The search covers 15 crystals of three elements and looks for an elastic constant C11 of 168.6 GPa, allowing 10.0 GPa. Candidates are calculated singly with PBEsol, using the unnamed plane-wave code. As a starting point, the workflow draws on earlier calculations of the volume per atom, listed here for every candidate.

| candidate | structure | volume per atom (Å³) |
|---|---|---|
| GaInSb2 | P3m1 | 31.55 |
| Ti3TaCu2 | P4/mmm | 14.96 |
| TiAlPt2 | P4/mmm | 14.56 |
| NbMoSi4 | P4/mmm | 13.84 |
| Ti2GaMo | P4/mmm | 15.34 |
| ZrCuN2 | P3m1 | 11.67 |
| Mg2Pt3O8 | P6_3mc | 11.32 |
| TaSeN | P4/nmm | 13.65 |
| Zn4BeSe5 | I-4 | 21.12 |
| Ca3La3Cd2 | R-3m | 31.26 |
| MgSc3O | Pm-3m | 17.53 |
| Si7GeC8 | P3m1 | 10.52 |
| Y3Zn2Cu | P4/mmm | 21.20 |
| Al2HgTe4 | P-42m | 31.61 |
| ThNi2Si2 | I4/mmm | 15.48 |

For crystals of three elements, a larger volume per atom has mostly been found together with a lower elastic constant C11 in earlier results. The search uses this to decide which candidate to calculate next.

Starting the search, Si7GeC8 is calculated first and gives 484.1 GPa.

This is too high, so the next candidate should have a larger volume per atom. The choice is Ca3La3Cd2, whose volume per atom is 31.26 Å³, and it gives 49.6 GPa.

The result falls short of the target, so the search moves to Y3Zn2Cu, whose volume per atom of 21.20 Å³ is smaller. It gives 105.6 GPa.

With the last result too low, MgSc3O is chosen next for its smaller volume per atom of 17.53 Å³. Its calculation gives 163.7 GPa.

This crystal satisfies the target within the tolerance, which ends the search after four runs.